At which biaxial strain in the (001) plane does Ge3Sn5 (P-43m) have a volume per atom of 30.450 Å³, within 0.050 Å³? To be answered by MACE-MPA-0 calculations in MACE 0.3.16. Runs are available only at -2.4, -1.2, 0, +1.2 and +2.4 %.

At +2.4 %: 30.952 Å³. Because stretching a crystal usually gives it more volume, a value that is too high calls for a step toward +1.2 %. Run at +1.2 %: 30.685 Å³. From a linear fit to the last two runs, target near +0.1 %. Closest setting 0 % gives 30.427 Å³. This is within the tolerance around the target of 30.450 Å³, so the search ends here after three runs.